For ZnS (zinc blende), we vary the pressure and calculate the volume per atom with PBEsol in VASP 6.6.1 until it meets 18.886 Å³, within 0.060 Å³. We can run calculations only at 0, 1.5, 3, 4.5 and 6 GPa.

At 6 GPa, the first calculation yields 18.017 Å³. The value so far is too low. Since pressure lowers the volume per atom, the search moves to 3 GPa, which gives 18.576 Å³. A linear estimate from the last two runs puts the target near 1.3 GPa. We run at 1.5 GPa, the closest available setting, and obtain 18.891 Å³. That is within the tolerance, which ends the search after three runs.